MgCdSeS (R3m): finding the strain along [0001] under uniaxial stress that gives a target uniaxial stress

At which strain along [0001] under uniaxial stress does the uniaxial stress of MgCdSeS (R3m) come to 0.784 GPa, within 0.100 GPa? We answered this with PET-OMat-S calculations in UPET 0.3.1. Only -2.4, -1.2, +1.2 and +2.4 % are available as settings for the runs.

A first calculation at +2.4 % yields 1.597 GPa.

The current result is too high. Because more stretching needs more tensile stress, the search moved to +1.2 %, which gave 0.804 GPa.

This is within the tolerance, and the search ends.